For Na6GeS (P-6m2), the aim is to find the pressure at which the mean nearest-neighbour distance comes to 2.85 Å within 0.01 Å. Calculations with PBEsol, carried out in GPAW 26.7.0, settle the matter. The calculations, however, can be carried out only at the settings 0, 1, 2 and 4 GPa, and the answer must therefore be sought among these values.

We begin at 4 GPa, where the calculation gives 2.80 Å.

It is known that pressure usually brings the atoms closer together. With the current value too low, this fixes the side on which the search must continue, and the run with 2 GPa returned 2.85 Å. That is close enough to 2.85 Å, so no further run is needed.